A series of PBE calculations with GPAW was used to identify the biaxial strain in the (110) plane at which the strain normal to the plane of SnSe (rock salt) comes to 0.78 %, within 0.20 %. Calculations are available only at the following settings: -2.4, -1.2, +1.2 and +2.4 %.

The first run, at -2.4 %, gives 1.76 %. Because a crystal that is stretched in a plane usually gets thinner across it, a value that is too high indicates on which side the target lies. The next run was therefore made at +1.2 % and yielded -0.84 %.

Drawing a straight line through the two most recent runs gives an estimate of about -1.0 %. The nearest setting available is -1.2 %, which yields 0.87 %. With the target of 0.78 % reproduced within the tolerance, the search is complete.